We looked for the strain along [010] under uniaxial stress at which the band gap of ZnCd4SeS4 (Cm) comes to 0.99 eV, give or take 0.01 eV. All runs were done with PBEsol in GPAW. The available runs cover -2.4, -1.2, 0, +1.2 and +2.4 %, and nothing in between or beyond.

Starting at 0 %, we get 0.92 eV.

The target is higher than that, but one point isn't enough to know which way to go. A run at +2.4 % gives 0.99 eV. This is close enough to the target of 0.99 eV, and the search ends after two runs.